We searched 8 crystals that contain lutetium for a crystal whose maximum zone-centre phonon frequency without LO shift equals 632.08 cm⁻¹ to within 20.00 cm⁻¹, calculating one candidate at a time with PBEsol in VASP 6.6.1. For all candidates, the mean atomic mass had been determined previously. The values are listed below.

| candidate | structure | mean atomic mass (u) |
|---|---|---|
| LuNiSb | half-Heusler | 118.5 |
| Lu2GaInO6 | R3 | 63.0 |
| LuYTa2O8 | P2 | 62.8 |
| LuAlO3 | R3c | 50.0 |
| LuPtSi | Pnma | 132.7 |
| LuScO3 | P2_1/m | 53.6 |
| Lu2Si2O7 | Fd-3m | 47.1 |
| LuNbSi2O8 | I-4m2 | 37.7 |

Earlier results for crystals that contain lutetium had shown a tendency for those with a higher mean atomic mass to have a lower maximum zone-centre phonon frequency without LO shift, and the search made use of this. A first calculation for LuNiSb yielded a maximum zone-centre phonon frequency without LO shift of 196.43 cm⁻¹. The result was too low, so a crystal with a lower mean atomic mass was chosen next: LuYTa2O8, with a mean atomic mass of 62.8 u. It gave 806.72 cm⁻¹. The value was above the target. A crystal with a higher mean atomic mass, Lu2GaInO6 at 63.0 u, was calculated next and yielded 610.81 cm⁻¹. No further candidate was calculated. Taken together, the results and the search rule indicated mean atomic mass between 62.8 u and 63.0 u for the wanted crystal, yet no untried candidate had a value there. Of all the results, that of Lu2GaInO6 came closest, with 610.81 cm⁻¹.